The question is which of 15 crystals of four elements reaches a maximum zone-centre phonon frequency without LO shift of 486 cm⁻¹, with a tolerance of 20 cm⁻¹. PBEsol calculations in the unnamed plane-wave code test one candidate at a time. The table gives the mean atomic mass, already known, for every candidate.

| candidate | structure | mean atomic mass (u) |
|---|---|---|
| Sc2GaIn2N5 | Cm | 46 |
| MgCu2SnSe4 | I-42m | 73 |
| SrCu2SiS4 | I-42m | 46 |
| NbMo2CN2 | P3m1 | 54 |
| AlAgSeS | I2_12_12_1 | 61 |
| TiAlCoPt | P4mm | 82 |
| Zn4TeSe2S | P3m1 | 72 |
| LuYIn2O6 | Imm2 | 59 |
| AlGaCu2Se4 | I-4 | 67 |
| Al6Sb2AsP3 | P3m1 | 48 |
| K3Ta2NbSe9 | P4/mmm | 86 |
| Ga4CN2O | I-42m | 42 |
| Ba2Ag2BiP | P-6m2 | 122 |
| EuAl2GaAs | P3m1 | 70 |
| Zn2SiGeSb4 | I-4 | 90 |

Earlier results for crystals of four elements link mean atomic mass and maximum zone-centre phonon frequency without LO shift: where the mean atomic mass is higher, the maximum zone-centre phonon frequency without LO shift is mostly lower. This rule guides the search.

The search starts with LuYIn2O6, which gives 634 cm⁻¹. That lies above the target. Choosing a higher mean atomic mass leads to MgCu2SnSe4, at 73 u, which gives 293 cm⁻¹. A straight line through the last two results puts the target at a mean atomic mass of about 65 u. Of those left, AlGaCu2Se4 comes nearest (67 u), and it gives 342 cm⁻¹. Since the value is too low, AlAgSeS follows, with its lower mean atomic mass of 61 u. The result is 420 cm⁻¹. No untried candidate has a mean atomic mass between 59 u and 61 u, which is where the results so far and the search rule put the wanted crystal. The search therefore stops. Its closest result was 420 cm⁻¹, for AlAgSeS.